Control of the lattice parameter a of ZrC (rock salt) by share of Zr replaced by Ta

The target is a lattice parameter a of 4.6218 Å ± 0.0070 Å for ZrC (rock salt). The required share of Zr replaced by Ta is found from PET-OMAD-S runs in UPET 0.3.1. The accessible settings are restricted to 0, 6.25, 12.5 and 25 %.

The run at 12.5 % returns 4.6345 Å. Since the result is too high and a single run fixes no direction, 6.25 % is tried next and gives 4.6516 Å. The last step moved the wrong way. The next run, at 25 %, gives 4.6002 Å. No available setting reaches the target of 4.6218 Å within tolerance. The results for the neighbours 12.5 % and 25 % lie on either side, with 12.5 % closest at 4.6345 Å. A straight line between them meets the target at about 17.1 %.